### Setting the volume per atom of CoSn (P6/mmm) with the share of Co replaced by Ir: a worked example

Here is our question. At which share of Co replaced by Ir does the volume per atom of CoSn (P6/mmm) reach 20.42 Å³, within 0.20 Å³? We answer it with PET-OMat-S calculations in UPET. Keep in mind that only a few settings are available. They are 0, 33.3, 66.7 and 100 %.

We begin at 33.3 %. The first run gives 18.22 Å³. The result is below the target. We do not yet know the direction to move. We try 100 % and get 20.48 Å³. This value lies within the tolerance. The search ends after two runs.